## Shear strain between [1-100] and [11-20] as a handle on the mean nearest-neighbour distance of WC (WC type)

Let's find, for WC (WC type), the shear strain between [1-100] and [11-20] at which the mean nearest-neighbour distance is 2.1927 Å, allowing 0.0008 Å either way. The calculations are done with rev-vdW-DF2 in CP2K. Here the choice is fixed in advance: a run is possible at 0, +1.2, +2.4 and +3.6 % and at no other setting.

Our first run is at +2.4 %, and it returns 2.1903 Å. Lower than we want. A single run can't show the direction, so we take +3.6 % next and get 2.1864 Å.

A straight line through the last two runs hits the target at about +1.7 %. The nearest available setting is +1.2 %, and there we get 2.1942 Å. So the search ends without a hit. +1.2 % and +2.4 % are neighbours, and 2.1927 Å falls between their results, but neither is within the tolerance. The closer one is +1.2 %, at 2.1942 Å. A straight line between the two reaches 2.1927 Å at about +1.7 %.